Objective: identify which of 9 crystals that contain silicon has a band gap of 1.295 eV, within 0.060 eV. The band gap is calculated with rev-vdW-DF2 in VASP, one candidate at a time. Structural relaxation was done separately, with HSE06, prior to these calculations. The mean atomic mass of each candidate is already known and is listed below.

| candidate | structure | mean atomic mass (u) |
|---|---|---|
| MgSiAs2 | I-42d | 51 |
| MgSiSbAs | P-4 | 62 |
| Zn2SiSnO6 | R3 | 37 |
| HfSiO4 | I4_1/amd | 45 |
| Si2GeSn3N8 | Cm | 43 |
| Si3Sn3N8 | Imm2 | 39 |
| SiGe2Sn3N8 | Cm | 46 |
| MgSiSbAs | I2_12_12_1 | 62 |
| MgSiSb2 | I-42d | 74 |

For crystals that contain silicon, earlier results show that those with a higher mean atomic mass mostly have a smaller band gap. The next candidate is chosen on this basis. Starting with Si3Sn3N8, the calculated band gap is 1.652 eV. Since the value exceeds the target, Si2GeSn3N8 is chosen next for its higher mean atomic mass of 43 u. Result: 1.299 eV. This crystal meets the target of 1.295 eV within tolerance. The search ends after two runs.